At what uniaxial strain along x does the energy above the undeformed crystal of TiO2 (anatase) reach 1.8 meV/atom, within 0.6 meV/atom? Calculations with LDA in the unnamed plane-wave code answer this. The settings that can be computed are -3, -2.4, -1.8, -1.2 and -0.6 %.

At -2.4 %, the first result is 8.2 meV/atom.

A value that is too high calls for a change of setting. It is known that the energy rises as the crystal is deformed further. This points to -1.8 %. With -1.8 %, the value is 4.5 meV/atom.

The direction was right, the distance too short. A run at -1.2 % gives 2.0 meV/atom.

This is within tolerance. The search ends at -1.2 %, with 2.0 meV/atom, after three runs.

Each run from the text above appears in the following table. Rows follow the order of the runs.

```
strain (%)  energy above the undeformed crystal (meV/atom)
-2.4                                                   8.2
-1.8                                                   4.5
-1.2                                                   2.0
```